# Searching crystals with the Heusler structure for a target Fermi velocity

Search over 8 crystals with the Heusler structure for a Fermi velocity of 7.18 ×10⁵ m/s within 0.20 ×10⁵ m/s. Method: WC in ABINIT, one candidate per run. The crystal structures were relaxed beforehand with r2SCAN.

The table gives the known mean atomic mass for every candidate.

| candidate | mean atomic mass (u) |
|---|---|
| YCdAu2 | 148.8 |
| MgAlIr2 | 108.9 |
| TiTaCu2 | 89.0 |
| TiTaNb2 | 103.7 |
| YInAu2 | 149.4 |
| TiTaMo2 | 105.2 |
| YTlAu2 | 171.8 |
| MgIr2Ge | 120.3 |

In earlier results for crystals with the Heusler structure, mean atomic masses and Fermi velocities mostly rise together, a higher mean atomic mass going with a higher Fermi velocity. This guides the choice. Start with YTlAu2: 8.46 ×10⁵ m/s. Too high, hence YInAu2, with mean atomic mass 149.4 u, which is lower. It gives 8.31 ×10⁵ m/s. The result is too high. YCdAu2, with the lower mean atomic mass of 148.8 u, follows and gives 7.31 ×10⁵ m/s. This matches 7.18 ×10⁵ m/s within the tolerance, so this crystal is the one looked for.